# Locating a target volume per atom within a set of crystals that contain phosphorus

Among 11 crystals that contain phosphorus, we searched for one with a volume per atom of 18.6 Å³, within 0.6 Å³, calculating one candidate at a time with VASP at the PBE level.

For every candidate, the mean atomic mass was available beforehand and is given below.

| candidate | structure | mean atomic mass (u) |
|---|---|---|
| MnFeNi2P2 | Pmn2_1 | 48.35 |
| MgGeSbP | R3m | 62.42 |
| Al3InSb2P2 | Pmm2 | 62.65 |
| Zn2Co12Sb3P4 | P-6 | 63.20 |
| LiMoP2O8 | P3 | 24.40 |
| GaInSbP | R3m | 84.32 |
| Cu3Bi2PS6 | P-3m1 | 69.33 |
| Co7As2P5 | Cmc2_1 | 51.23 |
| Ge3Sn3P2N6 | P-6 | 51.43 |
| Pr2Mn3Cu9P7 | Pm | 58.83 |
| AlGa3Bi3P | Cm | 111.76 |

Earlier results for crystals that contain phosphorus show that those with a higher mean atomic mass mostly have a larger volume per atom. This guides the choice among the candidates.

1. For the first candidate, GaInSbP, the calculation gives 28.4 Å³.
2. As the result is too high, Ge3Sn3P2N6 was taken next because of its lower mean atomic mass, 51.43 u, and it gives 18.0 Å³.

This matches the target of 18.6 Å³ within the tolerance, so this crystal is the one in question.